## Searching crystals that contain sulfur for a target density

MACE-MPA-0 calculations in MACE 0.3.16 are run on 14 crystals that contain sulfur, one at a time, until one shows a density of 9.0 g/cm³ within 0.2 g/cm³.

The table lists the known mean atomic mass of every candidate.

| candidate | mean atomic mass (u) |
|---|---|
| TaVS4 (Cmmm) | 60.02 |
| SnSO (Imma) | 55.59 |
| Cs2Y2Hg2Se5S (Amm2) | 105.98 |
| SrLi4CS (P-6m2) | 22.78 |
| TiSO (Cmmm) | 31.98 |
| Ca4Se3SO12 (Pm) | 31.06 |
| Cd2SeS (Pmmn) | 83.96 |
| Pb3SO2 (P-3m1) | 114.28 |
| CdCu2SnS4 (I-42m) | 60.81 |
| Ta3Se2S2 (Cm) | 109.27 |
| CoNiSiS4 (Cm) | 39.14 |
| ZrSeS (I2_12_12_1) | 67.42 |
| HfTiS4 (R-3m) | 59.10 |
| Hf2Sn2SeS7 (P1) | 74.82 |

In earlier results on crystals that contain sulfur, the density was mostly higher for those with a higher mean atomic mass. This trend guides the choice. Cd2SeS is calculated first and gives 6.3 g/cm³. Since the value falls short of the target, we pick Pb3SO2, with a higher mean atomic mass of 114.28 u. Its result is 9.1 g/cm³. This crystal is the one that was looked for, so the search ends after two runs.